# Adjustment of strain along [001] under uniaxial stress for a prescribed minimum direct gap of Zn2SeS (P-4m2)

Calculations with PBE in VASP were used to determine the strain along [001] under uniaxial stress at which the minimum direct gap of Zn2SeS (P-4m2) reaches 1.401 eV, within 0.005 eV. No settings other than -1.2, 0, +1.2 and +2.4 % were considered in the calculations.

First, a run at 0 % is performed, giving 1.475 eV.

The result lies above the target. To find the direction, a second run is performed at +2.4 %, which yields 1.403 eV.

The target 1.401 eV is thereby reached within the tolerance, and no further runs were made.